Among 11 crystals of four elements, one with an effective electron mass of 0.62 mₑ, within 0.02 mₑ, is sought. The effective electron mass is calculated for one candidate at a time at the LDA level with Quantum ESPRESSO. For each candidate, the band gap obtained in earlier calculations is summarised in the table below.

| candidate | structure | band gap (eV) |
|---|---|---|
| AlInHgSe4 | I-4 | 0.808 |
| Ba2SrTi3O9 | P-3m1 | 1.803 |
| ZnCd2HgS4 | P-4m2 | 0.570 |
| ZrHfPb2O6 | Pmm2 | 2.133 |
| Al4GaInP6 | P3m1 | 0.995 |
| KLaSn2O6 | P4/mmm | 1.748 |
| CsBa2PI2 | P-6m2 | 0.989 |
| YScGaN3 | P3m1 | 0.674 |
| AlInAsP | P3m1 | 0.796 |
| Sr2HfTiO6 | P4mm | 2.637 |
| ZnAlGaSe4 | I-4 | 1.855 |

Among crystals of four elements, a larger effective electron mass has mostly been found together with a larger band gap in earlier work. The selection is guided accordingly.

A value of 0.32 mₑ is obtained for ZrHfPb2O6, the first candidate. Since this result is too low, a crystal with a larger band gap is selected next: Sr2HfTiO6, with 2.637 eV, which gives 0.62 mₑ. With this value, the target of 0.62 mₑ is reached, and this crystal was taken as the answer after two runs.